Calculations with r2SCAN in VASP are used to determine the pressure at which the lattice parameter a of Ti3V2N5 (R-3m) equals 2.9489 Å, within 0.0030 Å. It is assumed that runs are possible at 0, 5, 10, 15 and 20 GPa and at no other settings.

First, the calculation is carried out at 15 GPa. The result is 2.9214 Å. The next setting is fixed by the observation that pressure usually shortens the lattice parameters. As the present value is too low, the run is made at 10 GPa. It gives 2.9350 Å.

The linear estimate from the last two runs is about 4.9 GPa. Since 5 GPa is the nearest available setting, it is chosen, and it gives 2.9496 Å. This value is accepted, as it lies within the tolerance of the target.